Calculations with PET-OMat-S in UPET, done one candidate at a time, are used to find which of 11 films that contain manganese has a surface energy of 0.78 J/m² within 0.06 J/m².

The table lists the mean nearest-neighbour distance for each candidate, known from earlier calculations.

| candidate | crystal structure | film | mean nearest-neighbour distance (Å) |
|---|---|---|---|
| MnPt3(111) | Cu3Au type | 8.9 Å | 2.7342 |
| Mn3CdTe4(10-10) | P-3m1 | 3.7 Å | 2.8143 |
| Mn2As(100) | P4/nmm | 3.6 Å | 2.4781 |
| Mn2CdSi(110) | P4/mmm | 3.9 Å | 2.5594 |
| MnCo2Ge(110) | Heusler | 4.0 Å | 2.4360 |
| KMnS2(001) | C2/c | 12.2 Å | 2.4390 |
| MnNiTe2(11-20) | R-3m | 3.8 Å | 2.5251 |
| MnNiP(010) | Pnma | 3.4 Å | 2.2897 |
| MnNi(110) | CsCl type | 8.1 Å | 2.4674 |
| Ba2TiMnSb4(100) | I-4m2 | 8.9 Å | 2.9481 |
| Mn2CoPd(110) | P4/mmm | 8.3 Å | 2.5139 |

Among films that contain manganese, a larger mean nearest-neighbour distance has mostly gone with a lower surface energy in earlier results, and the search uses this to choose.

The first candidate is MnNiTe2(11-20), with a surface energy of 0.37 J/m². Since the result falls short of the target, MnCo2Ge(110) follows, its mean nearest-neighbour distance being smaller at 2.4360 Å. The result is 1.88 J/m². Linear estimate: a mean nearest-neighbour distance near 2.5009 Å. The closest remaining candidate is Mn2CoPd(110), at 2.5139 Å, with a result of 1.81 J/m². No match was found. Judging by the results gathered and the rule used to steer the search, the expected mean nearest-neighbour distance lies between 2.5139 Å and 2.5251 Å, but none of the candidates not yet tried falls within it. Of the crystals computed, MnNiTe2(11-20) came closest, at 0.37 J/m².